This search runs through 9 crystals of space group P4mm that contain oxygen, one r2SCAN calculation in GPAW 26.7.0 at a time, until a band gap of 2.639 eV, within 0.050 eV, turns up. Earlier calculations already give the formation energy of each candidate, listed below.

| candidate | formation energy (eV/atom) |
|---|---|
| ZrTiGe2O6 | -2.348 |
| MgTiO3 | -2.969 |
| NaPb2BiO6 | -1.098 |
| SrCaTi2O6 | -3.398 |
| Ba3ZrTi2O9 | -3.431 |
| Ba2HfTiO6 | -3.503 |
| MgZrO3 | -3.043 |
| Sr2HfTiO6 | -3.515 |
| ZrHfPb2O6 | -2.727 |

In earlier results for crystals of space group P4mm that contain oxygen, candidates whose formation energy is higher mostly have a band gap that is smaller. This guides which one the search tries.

First up is MgZrO3, yielding 2.887 eV. Since the value lies above the target, we choose MgTiO3 for its higher formation energy, -2.969 eV/atom. Its result is 3.420 eV. Here the rule of thumb fails: MgTiO3 lands further from the target, and the formation energy proves only a rough guide. The search continues. To bring the value down, we try ZrTiGe2O6, with a formation energy of -2.348 eV/atom, which is higher. It returns 1.716 eV. On a straight line, the target sits at a formation energy around -2.684 eV/atom. We pick ZrHfPb2O6, whose formation energy of -2.727 eV/atom comes closest, and obtain 2.607 eV. This is the crystal the search is after, found after four runs.